Tuning the mean nearest-neighbour distance of Sb2Te3 (R-3m) through the biaxial strain in the (0001) plane

We searched for the biaxial strain in the (0001) plane that gave Sb2Te3 (R-3m) a mean nearest-neighbour distance of 2.9979 Å, within 0.0030 Å. The calculations used LDA in CP2K. Runs were possible only at -3, -1.5, 0, +1.5 and +3 %.

The search began at 0 %, which gave 3.0270 Å. The current value was too high. The next step followed from the fact that stretching a crystal usually moves its atoms apart. We chose -3 %. It gave 2.9978 Å. That fell within the tolerance. No further run was needed.